The task is to find the strain along [1-100] under uniaxial stress at which the volume per atom of Ta2VN3 (P-6) reaches 10.598 Å³, within 0.006 Å³, using PBEsol calculations in VASP 6.6.1. Only the settings -0.8, 0, +0.8 and +1.6 % were available for the runs.

A first run is made at 0 % and gives 10.521 Å³. It is known that stretching a crystal usually gives it more volume. With the current value too low, this points to +1.6 %, and the result there is 10.600 Å³. This is within the tolerance, and the search ends after two runs. Between the runs, an interpolation places the setting for exactly 10.598 Å³ near +1.559 %.